Screening films with (11-20) faces by surface energy

Using VASP 6.6.1 with PBEsol, candidates from 11 films with (11-20) faces are calculated one by one until the surface energy matches 1.033 J/m² within 0.050 J/m². From earlier calculations, the mean nearest-neighbour distance is already known for each candidate:

```
candidate         crystal structure    film  mean nearest-neighbour distance (Å)
Cd3Se2S(11-20)                P-3m1   5.9 Å                               2.7135
SrBi2O6(11-20)                P-31m  11.2 Å                               2.1208
Bi2TeSe(11-20)                 R-3m   9.4 Å                               2.8916
SrAlSi(11-20)                 P-6m2   6.4 Å                               2.6974
GaInN2(11-20)                  P3m1   5.0 Å                               1.9386
Zn5Te4Se(11-20)                 R3m   6.4 Å                               2.5313
Re(11-20)                       hcp   9.6 Å                               2.5679
In5SbAs3P(11-20)                R3m   4.3 Å                               2.5837
InAuTe2(11-20)                 P3m1   9.1 Å                               2.7272
PdPtSnSb(11-20)                P3m1   4.1 Å                               2.6237
MgZnHgS3(11-20)                P3m1   6.0 Å                               2.3534
```

For films with (11-20) faces, the mean nearest-neighbour distance and the surface energy mostly move in opposite directions in earlier results, with a larger mean nearest-neighbour distance going with a lower surface energy. The choice below follows this.

Starting with Zn5Te4Se(11-20), the result is 0.347 J/m². The result is too low, so the search moves to a smaller mean nearest-neighbour distance. For MgZnHgS3(11-20), with 2.3534 Å, the value is 0.443 J/m². With the value below the target, SrBi2O6(11-20) is chosen for its smaller mean nearest-neighbour distance of 2.1208 Å. It yields 1.004 J/m². Here the search ends, since this is the crystal we wanted.